### ZrHf3N2 (Amm2): finding the pressure that gives a wanted lattice parameter a

At what pressure does the lattice parameter a of ZrHf3N2 (Amm2) reach 3.165 Å, within 0.004 Å? Calculations with PBEsol in GPAW were used to find out. Calculations are available only at the following settings: 0, 5, 10, 15 and 20 GPa.

The search begins at 0 GPa, which gives 3.240 Å.
The value so far is too high. Since pressure usually shortens the lattice parameters, the next setting to try is 5 GPa, which gives 3.217 Å.
From the last two runs, a linear estimate places the target at about 16.3 GPa. At 15 GPa, the closest available setting, the result is 3.176 Å.
A straight-line estimate through the last two runs lands at about 17.7 GPa. Since 20 GPa is the nearest available setting, that was run next, giving 3.157 Å.
Here the available settings are simply too coarse. The target of 3.165 Å falls between neighbouring settings 15 GPa and 20 GPa, and neither result is within the tolerance. Interpolating in a straight line gives about 17.9 GPa. The closest actual result is 3.157 Å, for 20 GPa.